For Ta2NbC3 (P-6m2), the volume per atom is to be brought to 13.05 Å³, within 0.01 Å³, by choosing the strain along [0001] under uniaxial stress. Calculations with PET-MAD-S 1.6 in UPET at different settings settle the question. Here the available settings are -3, -2, -1 and 0 %, and results exist for no others.

Starting at -2 %, the result is 12.83 Å³. As the value we have is too low, we use the fact that stretching a crystal usually gives it more volume to decide where to go next. This points to -1 %, for which the calculation gives 12.93 Å³. Drawing a straight line through the last two results, we expect the target near +0.2 %. We therefore run at 0 %, the closest available setting, and obtain 13.04 Å³. Since this lies within the tolerance of the target value, we stop here, having made three runs in total.